## Choosing the biaxial strain in the (0001) plane that gives TaNbCo4 (R-3m) a target maximum atomic spin moment

At which biaxial strain in the (0001) plane does TaNbCo4 (R-3m) reach a maximum atomic spin moment of 0.853 μB, within 0.030 μB? This is answered with PBEsol calculations in GPAW. Only the settings 0, +1.5, +3 and +4.5 % are available for calculation.

The first run, at 0 %, gives 0.234 μB. A value that is too low at the end of the range leaves only one direction open. This was the case for the first run. The next run used +3 %. The calculation gave 0.590 μB. A linear estimate from the last two runs places the target near +5.2 %. The run at +4.5 %, the nearest available setting, gives 0.837 μB. This result matches the target of 0.853 μB within the tolerance. The search ends here, after three runs.

All runs described above are collected in the following table in chronological order.

| strain (%) | max. spin moment of an atom (μB) |
|---|---|
| 0 | 0.234 |
| 3 | 0.590 |
| 4.5 | 0.837 |